### Selecting from crystals of two elements for a required basal-plane product of resistivity and mean free path

The aim is to find which of 9 crystals of two elements has a basal-plane product of resistivity and mean free path of 7.09 ×10⁻¹⁶ Ω m² to within 0.80 ×10⁻¹⁶ Ω m². Candidates are taken one at a time and calculated with WC in SIESTA 5.4.2.

The table below gives the volume per atom for each candidate, taken from earlier calculations.

| candidate | volume per atom (Å³) |
|---|---|
| AlAg (P4/mmm) | 16.33 |
| AuPd (P4/mmm) | 15.93 |
| LiAg (I4_1/amd) | 15.65 |
| CuPt (WC type) | 13.55 |
| PdTe2 (CdI2 type) | 24.50 |
| CaSi2 (CdI2 type) | 21.06 |
| LiPt (WC type) | 13.58 |
| Na2Li (P-3m1) | 31.68 |
| SrSi2 (CdI2 type) | 23.09 |

Earlier results for crystals of two elements show that those with a larger volume per atom mostly also have a larger basal-plane product of resistivity and mean free path. We used this to guide the choice of candidates.

For LiAg, the first candidate, the calculated basal-plane product of resistivity and mean free path is 12.00 ×10⁻¹⁶ Ω m². To bring the value down, we take CuPt, which has a smaller volume per atom (13.55 Å³). This gives 6.78 ×10⁻¹⁶ Ω m². This is the crystal we were looking for, so the search ends here.